Among 13 crystals that contain lead, I looked for one with a minimum direct gap of 2.4 eV, within 0.2 eV, calculating one at a time with HSE06@PBE in GPAW 26.7.0. All structures had been relaxed beforehand with PBE. Each candidate's mean atomic mass was known in advance:

| candidate | structure | mean atomic mass (u) |
|---|---|---|
| CaPbF4 | P4/mmm | 53.88 |
| SrHf2PbO6 | P4/mmm | 74.78 |
| K2MgPbO4 | F-43m | 46.71 |
| SrPbCl4 | R-3m | 72.77 |
| CsTlPb2F6 | R3 | 86.57 |
| Pb2SeS | Pmm2 | 131.36 |
| Ge3PbTe2SeS | Pm | 98.92 |
| PbCO3 | Pnma | 53.44 |
| SnPbO2 | Imma | 89.48 |
| Tl2SnPbI6 | P4/mmm | 149.61 |
| BaPbCl2F2 | R-3m | 75.57 |
| Sr2HfPbO6 | Pmm2 | 65.69 |
| CaAl4PbSe8 | P422 | 70.50 |

Earlier results for crystals that contain lead show that those with a higher mean atomic mass mostly have a smaller minimum direct gap, so I used that to guide the choice.

I started with K2MgPbO4, which gave 2.7 eV. The value was above the target. Going to a higher mean atomic mass meant PbCO3, at 53.44 u, which gave 4.9 eV. That moved away from the target. So for PbCO3 the mean atomic mass alone doesn't decide it. With the result too high, Ge3PbTe2SeS came next because of its higher mean atomic mass (98.92 u). It gave 0.8 eV. Going by a straight line through the last two results, a mean atomic mass of about 81.17 u should hit the target. That made CsTlPb2F6, with 86.57 u, the next choice, and it gave 5.1 eV. Drawing a straight line through the last two points suggests a mean atomic mass of roughly 94.32 u. The closest remaining candidate is SnPbO2, at 89.48 u, which gave 2.5 eV. That puts it within the tolerance, so I stopped the search with this crystal.